### Selecting one of the sheets that contain selenium by its minimum direct gap

This memo covers a search through 14 sheets that contain selenium for a minimum direct gap of 1.716 eV, with a tolerance of 0.050 eV. I run PBE+D3(BJ) calculations in GPAW 26.7.0 on one candidate at a time. The table below lists the mean nearest-neighbour distance of each candidate from earlier calculations.

| candidate | form | mean nearest-neighbour distance (Å) |
|---|---|---|
| SnSeS | turned 180°, Se over Se | 2.6389 |
| AlAuSe2 | single layer | 2.4437 |
| Bi2Te2Se | turned 180°, Te over Bi | 3.0487 |
| Bi2SbAsTe5Se | single layer | 2.9387 |
| ZrSeS | turned 180°, Se over S | 2.5978 |
| ZrHfSe4 | single layer | 2.6765 |
| BiSbSe3 | parallel, Se over Se | 2.8569 |
| ZrHf4Se10 | 2 layers | 2.6717 |
| WSeS | parallel, Se over W | 2.4538 |
| Sb2Te2Se | parallel, Se over a deeper Te | 2.9463 |
| ZnSe | single layer | 2.5172 |
| Ga2SeS | parallel, Se over Ga | 2.4193 |
| HgPbTeSe | single layer | 2.8066 |
| In2Se2S | 2 layers | 2.5890 |

Earlier results for sheets that contain selenium show that those with a larger mean nearest-neighbour distance mostly have a smaller minimum direct gap. This relation guides the choice among the candidates. I began with Sb2Te2Se. Its minimum direct gap comes out as 0.396 eV. Below the target, so next comes AlAuSe2, whose mean nearest-neighbour distance is smaller at 2.4437 Å. It gives 0.844 eV. The value lies below the target, which points to a smaller mean nearest-neighbour distance. The next candidate is Ga2SeS, with 2.4193 Å, and it yields 1.720 eV. I stopped after three runs, since Ga2SeS gives 1.720 eV and so meets the target.